The question addressed here is the biaxial strain in the (0001) plane needed for the volume per atom of GeC (P6_3mc) to reach 11.729 Å³ within 0.040 Å³. It is answered by r2SCAN calculations run in VASP. Calculations are available only at -2, -1, 0, +1 and +2 %.

A first calculation at +1 % yields 12.145 Å³. So far the value is too high. It is known that stretching a crystal usually gives it more volume. The next run accordingly used 0 % and obtained 11.933 Å³. A linear estimate from the last two runs places the target near -1.0 %. The closest setting that can be used is -1 %, and it yields 11.716 Å³. This satisfies the tolerance around the target 11.729 Å³, and the search concludes after three runs.